The question was which of 10 crystals of space group I4_1md had a maximum zone-centre phonon frequency without LO shift of 240 cm⁻¹, within 20 cm⁻¹. We calculated the maximum zone-centre phonon frequency without LO shift one candidate at a time, with PBEsol in VASP 6.6.1. Earlier calculations had already given us the volume per atom of all the candidates. They are listed here.

| candidate | volume per atom (Å³) |
|---|---|
| GeSnO4 | 10.839 |
| TiSiO4 | 9.095 |
| WP | 14.307 |
| ZrTiO4 | 11.529 |
| HfSiO4 | 10.126 |
| In2Se3 | 33.514 |
| SiCO4 | 9.505 |
| Al2Se3 | 27.222 |
| IrSnO4 | 11.446 |
| Ga2Se3 | 27.507 |

Among crystals of space group I4_1md, earlier results showed a larger volume per atom mostly going with a lower maximum zone-centre phonon frequency without LO shift, and that guided which candidate we picked.

The first candidate was Ga2Se3, and its maximum zone-centre phonon frequency without LO shift came out as 301 cm⁻¹. With the result above the target, we chose In2Se3, which had a larger volume per atom at 33.514 Å³, and got 242 cm⁻¹. So this crystal was the one, and the search ended.